Among 16 crystals that contain lanthanum, a crystal with a density of 4.924 g/cm³, within 0.200 g/cm³, is sought. Each candidate is calculated in turn with PET-MAD-S 1.6 using UPET. The candidates and their known mean atomic mass are as follows.

<table>
<tr><th>candidate</th><th>structure</th><th>mean atomic mass (u)</th></tr>
<tr><td>La5Si3</td><td>I4/mcm</td><td>97</td></tr>
<tr><td>La2Br3Cl3</td><td>P-6</td><td>78</td></tr>
<tr><td>CsLaSi4</td><td>Pmmm</td><td>64</td></tr>
<tr><td>La3Pt3As4</td><td>I-43d</td><td>130</td></tr>
<tr><td>LaMgAg2</td><td>Heusler</td><td>95</td></tr>
<tr><td>LaYNi2Se6</td><td>P4/mmm</td><td>82</td></tr>
<tr><td>La3ScN</td><td>Pm-3m</td><td>95</td></tr>
<tr><td>La2AsClF2</td><td>P4mm</td><td>71</td></tr>
<tr><td>LaRu4P12</td><td>Im-3</td><td>54</td></tr>
<tr><td>LaTaP2Cl2</td><td>R-3m</td><td>75</td></tr>
<tr><td>La3SiI5</td><td>P-1</td><td>120</td></tr>
<tr><td>LaInAu</td><td>P-62m</td><td>150</td></tr>
<tr><td>La3Sc3In2C2</td><td>P-4m2</td><td>81</td></tr>
<tr><td>La2YO2</td><td>I4/mmm</td><td>80</td></tr>
<tr><td>LaSc3</td><td>Fm-3m</td><td>68</td></tr>
<tr><td>LaYCuS4</td><td>I4mm</td><td>60</td></tr>
</table>

In earlier results for crystals that contain lanthanum, the density is mostly higher when the mean atomic mass is higher. This relation is used to select the next candidate. The first candidate is La2AsClF2, with a calculated density of 5.788 g/cm³. With the result too high, the search turns to a lower mean atomic mass. LaYCuS4, with 60 u, gives 4.902 g/cm³. The search ends here, since this crystal meets the target within the tolerance.